### Determination of the pressure that yields a prescribed lattice parameter c in Ag2SnPbO4 (P-6m2)

At which pressure does the lattice parameter c of Ag2SnPbO4 (P-6m2) come to 9.580 Å, within 0.010 Å? This is determined below with PBEsol in VASP 6.6.1. The settings considered here are restricted to 0, 3, 6, 9 and 12 GPa.

An initial run is made at 0 GPa and results in 9.825 Å.

It is known that pressure usually shortens the lattice parameters. With the current value too high, the calculation was therefore repeated at 3 GPa, which yielded 9.750 Å.

From a straight line through the two most recent results, the target is expected at about 9.8 GPa. The run is made at 9 GPa, the nearest available setting, and gives 9.623 Å.

A straight line through the last two runs reaches the target at about 11.0 GPa. The nearest available setting, 12 GPa, gives 9.575 Å.

With this value, the target of 9.580 Å is met within the tolerance, so the search was ended after four runs.